This section searches 16 crystals that contain magnesium for an effective electron mass of 0.295 mₑ, within 0.010 mₑ. Each candidate is calculated in turn with vdW-DF-C09 in SIESTA. The following table gives the band gap of each candidate. The values come from earlier calculations.

| candidate | structure | band gap (eV) |
|---|---|---|
| Mg4CdS5 | I-4m2 | 2.738 |
| Mg2Zn2CdO5 | Imm2 | 0.980 |
| Mg3ZnGe2O8 | R-3m | 2.128 |
| MgAlGaO4 | R3m | 2.813 |
| Mg2SeS | P3m1 | 2.641 |
| Mg2Zn2CdSe5 | Imm2 | 1.511 |
| MgAl2SiO6 | P-6m2 | 1.384 |
| Mg4SnTeSe4 | R3m | 0.628 |
| Mg2GeO4 | spinel | 2.893 |
| Mg4Zn2Te3S3 | Cm | 1.214 |
| MgZnCd2S4 | Cm | 1.719 |
| MgH2 | rutile | 3.638 |
| MgPb2TeSe2 | P-3m1 | 0.514 |
| MgZn5Te3S3 | P31m | 0.304 |
| CsKMg2F6 | Fm-3m | 6.696 |
| MgCd2Cl6 | P-31m | 3.817 |

Among crystals that contain magnesium, a larger band gap mostly goes with a larger effective electron mass. The search uses this to pick candidates.

1. The first run is for Mg2Zn2CdSe5. It gives 0.130 mₑ.
2. The value is below the target. The next candidate should have a larger band gap. MgH2 has 3.638 eV, and it gives 0.472 mₑ.
3. By a straight line through the last two points, the target lies near a band gap of 2.537 eV. Of the candidates left, Mg2SeS is closest, with 2.641 eV. It yields 0.218 mₑ.
4. A linear estimate gives about 2.943 eV for the band gap. Among the remaining crystals, Mg2GeO4 at 2.893 eV is nearest. It gives 0.304 mₑ.

This is within the tolerance. This crystal is the one sought.